Task: among 10 films with (010) faces that contain silicon, find one with a work function of 4.603 eV, within 0.030 eV. Each candidate is calculated in turn with PBE in VASP 6.6.1.

The table below gives the mean nearest-neighbour distance for each candidate. The values come from earlier calculations.

```
candidate        crystal structure    film  mean nearest-neighbour distance (Å)
PdPtSi2(010)                Pmc2_1  18.2 Å                                2.427
VW3Si8(010)                   Immm   3.9 Å                                2.500
TiPdSi2(010)                Pmc2_1   9.6 Å                                2.439
NiRuSi2(010)                Pmn2_1  10.9 Å                                2.336
Zr3Ru2WSi3(010)               Amm2   5.9 Å                                2.566
CoNiSi2(010)                Pmn2_1   5.2 Å                                2.280
VW2Si4Ge2(010)                Fmmm  15.9 Å                                2.584
HfPtSi2(010)                Pmc2_1  20.4 Å                                2.551
NiSi(010)                     Pnma   6.8 Å                                2.271
WMoSi4(010)                 P2_1/m   9.1 Å                                2.540
```

Earlier results for films with (010) faces that contain silicon help here. In these, the work function is mostly smaller when the mean nearest-neighbour distance is larger.

We begin with PdPtSi2(010) and get 4.775 eV.

That is too high. So a crystal with a larger mean nearest-neighbour distance is next: VW3Si8(010), with 2.500 Å. It gives 4.459 eV.

A linear estimate from the last two results gives a mean nearest-neighbour distance of about 2.467 Å. The closest remaining candidate is TiPdSi2(010) (2.439 Å). Its result is 4.622 eV.

This crystal matches the target. The search ends.